Choice of the pressure for a prescribed minimum optical phonon frequency of SiGe (Pmma)

Calculations with PBEsol (VASP) are used to find the pressure that brings the minimum optical phonon frequency of SiGe (Pmma) to 90 cm⁻¹, within 1 cm⁻¹. Calculations are available only at the following settings: 0, 1.5, 3 and 6 GPa.

The search starts at 6 GPa, giving 81 cm⁻¹. An extreme setting was tried first. Its result was too low, which leaves only the settings on one side of it. Of these, 3 GPa is run next and gives 89 cm⁻¹. With this result inside the tolerance, the search concludes after two runs.